To find which of 12 sulfur-doped crystals reaches a substitution energy of 2.8 eV within 0.2 eV, candidates are calculated in turn with PBE in VASP. The table below gives the change in volume per atom of each candidate, taken from earlier calculations.

```
candidate   crystal structure                                                              defect  change in volume (%)
Ga5InN6                    R3                                           S-doped, cell of 24 atoms                  6.58
Al3InAs2P2                 Pm  S-doped, +2.4% biaxial strain in the (001) plane, cell of 32 atoms                 −0.44
LuBi2ClO4              P4/mmm                                           S-doped, cell of 32 atoms                 −1.15
ScNbB4                   Pmmm                                           S-doped, cell of 24 atoms                  3.11
Zn3Cd2O5                   Cm                                           S-doped, cell of 30 atoms                  2.81
TaNbC2                  P-6m2                                           S-doped, cell of 32 atoms                  2.59
GaInAs2                 P-4m2                                           S-doped, cell of 32 atoms                  0.34
AlGa3O6                    Cm                                           S-doped, cell of 30 atoms                  4.10
MgH2SeO5                 C2/c                                           S-doped, cell of 36 atoms                 −2.14
AlB4Sb5                   R3m                                           S-doped, cell of 30 atoms                 −1.33
Mg3ZnO4                 Pm-3m                                           S-doped, cell of 32 atoms                  5.25
SiGe3N4O2                  P1                                           S-doped, cell of 30 atoms                  3.20
```

Previous work on sulfur-doped crystals indicates that a larger change in volume per atom usually accompanies a higher substitution energy. This relation helps decide which candidate to try next.

1. The search starts with S-doped Mg3ZnO4. Its calculated substitution energy is 4.6 eV.
2. To bring the value down toward the target, we move to a smaller change in volume per atom with S-doped Zn3Cd2O5, whose change in volume per atom is 2.81 %. Its result is 1.5 eV.
3. A straight line through the last two results puts the target at a change in volume per atom of about 3.83 %. Of the crystals left, S-doped AlGa3O6 comes nearest (4.10 %), and it gives 4.1 eV.
4. Joining the last two results with a straight line points to a change in volume per atom of about 3.46 %. Among those still untried, S-doped SiGe3N4O2 (3.20 %) is nearest, and its result is 2.8 eV.

This is the crystal the search was looking for, so no further candidates need to be checked.